**Searching crystals that contain gallium for a given maximum zone-centre phonon frequency without LO shift**

Which of 13 crystals that contain gallium has a maximum zone-centre phonon frequency without LO shift of 712 cm⁻¹, within 20 cm⁻¹? Candidates are calculated one by one with LDA in Quantum ESPRESSO.

Candidates and their bulk modulus, from earlier calculations:

| candidate | structure | bulk modulus (GPa) |
|---|---|---|
| ScGaCu2O4 | P-3m1 | 163 |
| Sc2Al3GaN6 | P3m1 | 248 |
| GaP | wurtzite | 88 |
| GaB2P3 | P3m1 | 129 |
| GaN | zinc blende | 202 |
| GaAs | zinc blende | 75 |
| YScGaN3 | P3m1 | 206 |
| GaBP2 | P-4m2 | 124 |
| Ga2BP3 | P3m1 | 106 |
| Al3GaIn2N6 | P3m1 | 235 |
| ScAlGa2N4 | Cmmm | 246 |
| Sc3GaPb | Pm-3m | 64 |
| CsGaF4 | I-4m2 | 29 |

Among crystals that contain gallium, those with a higher bulk modulus mostly have a higher maximum zone-centre phonon frequency without LO shift, according to earlier results. The choice follows that.

First up: ScGaCu2O4. Result: 777 cm⁻¹. Too high. A crystal with a lower bulk modulus comes next: GaB2P3, at 129 GPa. It gives 761 cm⁻¹. To bring the value down, the next candidate has a lower bulk modulus: Ga2BP3 (106 GPa). It returns 728 cm⁻¹. Done in three runs: this crystal is the one that was looked for.